Locating the biaxial strain in the (11-20) plane at which TiVO3 (R3c) reaches a target density

At which biaxial strain in the (11-20) plane does the density of TiVO3 (R3c) reach 4.676 g/cm³, within 0.008 g/cm³? This is answered with PET-OMat-S+D3(BJ) calculations in UPET. Runs are available only at -2.4, -1.6, -0.8 and 0 %.

First run, at −1.6 %: 4.651 g/cm³. The last result was too low. Given that stretching a crystal usually lowers its density, −2.4 % is chosen next. It yields 4.690 g/cm³. The search stops with no accepted setting. The results for −2.4 % and −1.6 %, which are neighbouring settings, enclose the target of 4.676 g/cm³, but both miss the tolerance. −2.4 % gives the nearest value, 4.690 g/cm³. A linear estimate places the target near −2.11 %.